For CoSb6Te2 (P-62m), the volume per atom is to be brought to 24.517 Å³ within 0.080 Å³ by choosing the pressure. Runs use LDA in VASP. The choice is restricted to 0, 1, 2, 3 and 4 GPa.

First run at 0 GPa: the result is 25.202 Å³. So far the result is too high. It is known that pressure lowers the volume per atom. The search therefore moves to 1 GPa, which gives 24.760 Å³. Drawing a straight line through the last two results puts the target near 1.5 GPa. At 2 GPa, the nearest available, the value is 24.367 Å³. The results for 1 GPa and 2 GPa lie on either side of 24.517 Å³. These are adjacent settings, so there is nothing left to try, and neither is within the tolerance. Of the two, 2 GPa comes closer with 24.367 Å³. Interpolating linearly gives about 1.6 GPa for the target.